# GeSe2 (Fdd2): the share of Se replaced by S needed for a target formation energy

Calculations with PBE in Quantum ESPRESSO determine at which share of Se replaced by S the formation energy of GeSe2 (Fdd2) reaches -0.2820 eV/atom, to within 0.0040 eV/atom. No setting other than 0, 25, 50, 83.3 and 100 % can be run.

The first run, at 0 %, gives -0.2644 eV/atom. The opening run, at an extreme setting, gave too high a value. That leaves settings on a single side. Next is 50 %, with a result of -0.3015 eV/atom. By a linear estimate the target lies at about 24 %. The run at 25 %, the nearest setting, gives -0.2835 eV/atom. The result lies close enough to -0.2820 eV/atom, within the tolerance, and the search is complete.

The table gives every run from this text, in order of execution.

```
share replaced (%)	formation energy (eV/atom)
0	-0.2644
50	-0.3015
25	-0.2835
```